## Finding the strain along [0001] under uniaxial stress that gives Be (hcp) a target density

At which strain along [0001] under uniaxial stress does the density of Be (hcp) reach 1.928 g/cm³, within 0.004 g/cm³? We answer this with PBEsol calculations in VASP. The available settings are -2.4, -1.2, 0, +1.2 and +2.4 %, and no others can be used for a run.

The starting run at 0 % comes out at 1.905 g/cm³. The value so far is too low. Since stretching a crystal usually lowers its density, the next run uses -2.4 %, which gives 1.947 g/cm³. From the last two runs, a straight line suggests -1.3 %. We take the nearest available setting, -1.2 %, and obtain 1.927 g/cm³. Since this lies within the tolerance, we stop here.